Here is how I found the thickness of a film with (10-10) faces at which AlN (wurtzite) has a band gap of 2.773 eV, to within 0.009 eV. All runs were done with LDA in VASP. Before these calculations, the structures were relaxed with PBEsol. Bear in mind that the calculations can be set up at 8.1, 10.8, 13.5 and 16.2 Å and at no other settings.

The first run, at 13.5 Å, gave 2.737 eV.

Since the result was too low and one point alone gives no direction, I added a run at 10.8 Å, which came out at 2.682 eV.

This was in the wrong direction, so I switched to 16.2 Å, on the other side, and got 2.770 eV.

Since this lies within the tolerance, the search was complete after three runs.